The question addressed is which pressure brings the density of states near the Fermi level of TiCo4Ge (P-6m2) to 1.040 states/eV per atom, within 0.008 states/eV per atom. Answers are obtained from LDA calculations carried out in CP2K. The calculations were performed on structures that had been relaxed with PBE beforehand. Calculations are available only at the following settings: 0, 5, 10 and 20 GPa.

A first calculation is made at 5 GPa and returns 1.061 states/eV per atom. This is above the target, and a single run does not show in which direction to move. A second run is therefore made at 20 GPa, giving 0.958 states/eV per atom. Drawing a straight line through the two most recent points, one expects the target at roughly 8.1 GPa. The run at 10 GPa, the nearest available setting, gives 1.022 states/eV per atom. The search ends without a setting that satisfies the tolerance. Between the neighbouring settings 5 GPa and 10 GPa the result passes the target of 1.040 states/eV per atom, but neither is close enough. The best available is 10 GPa, at 1.022 states/eV per atom. Linear interpolation places the target at about 7.7 GPa.